Which pressure gives ZrTi3O8 (C2/m) a volume per atom of 10.744 Å³, within 0.020 Å³? Calculations with rigid-ion Morse in LAMMPS will tell us. Here the choice is fixed in advance: a run is possible at 0, 3, 6 and 12 GPa and at no other setting.

The first run, at 0 GPa, gives 11.021 Å³. We are too high at this point. The physics helps here: pressure lowers the volume per atom. So we move to 3 GPa, and that gives 10.884 Å³. Put a straight line through the last two results and it crosses the target around 6.1 GPa. The closest setting on offer is 6 GPa, which gives 10.756 Å³. Here the result is inside the tolerance, and the search is done after three runs.

Here are all the runs from above, listed in the order they were done.

| pressure (GPa) | volume per atom (Å³) |
|---|---|
| 0 | 11.021 |
| 3 | 10.884 |
| 6 | 10.756 |